Adjusting pressure to reach a chosen minimum direct gap in CaS (rock salt)

The question addressed is which pressure gives CaS (rock salt) a minimum direct gap of 4.98 eV to within 0.01 eV. The answer comes from a series of G0W0@PBE calculations in ABINIT. These calculations start from structures relaxed in a preceding step with PBEsol. Calculations are limited to a fixed set of settings, namely 0, 1, 2 and 4 GPa.

The initial run is made at 0 GPa and returns 5.02 eV.

With the starting setting at the edge of what is available and its result above the target, the search can only proceed in one direction. It moves to 1 GPa, where the calculation returns 4.98 eV. The result is within the tolerance, so the workflow accepts it and stops the search.